### Finding a target maximum atomic spin moment among crystals that contain indium

The goal is to find, among 11 crystals that contain indium, one with a maximum atomic spin moment of 6.85 μB ± 0.20 μB. Each candidate is calculated with PBE+U in VASP. The table lists the volume per atom of each candidate, taken from earlier calculations.

| candidate | volume per atom (Å³) |
|---|---|
| GdIn6Ag6 (C2/m) | 21.57 |
| CsInFeF6 (Imma) | 18.56 |
| MnInCu2F7 (Imma) | 14.54 |
| CsInNiF6 (Imma) | 17.67 |
| VInNi2O6 (R3) | 10.87 |
| CsVInF5 (Imma) | 20.93 |
| Cr2InFe3O9 (P6_3/mcm) | 11.32 |
| CrIn6Sn2O9 (Fm-3m) | 17.08 |
| EuIn2Ir4Ge4 (I-42m) | 19.69 |
| MnInO3 (P6_3cm) | 12.11 |
| V2InAgO6 (Cmcm) | 11.24 |

Previous results for crystals that contain indium show volume per atom and maximum atomic spin moment rising together in most cases, with a larger volume per atom usually paired with a larger maximum atomic spin moment. This guides the selection. Starting with Cr2InFe3O9, we obtain a maximum atomic spin moment of 4.24 μB. That is too low, so a crystal with a larger volume per atom comes next: CrIn6Sn2O9, with a volume per atom of 17.08 Å³. It gives 3.96 μB. This runs against the rule of thumb. The result for CrIn6Sn2O9 lies further from the target, so the volume per atom does not tell the whole story. Since the value is too low, we choose GdIn6Ag6, whose volume per atom is larger at 21.57 Å³. The result is 6.99 μB. This crystal matches the target of 6.85 μB, and the search ends after three runs.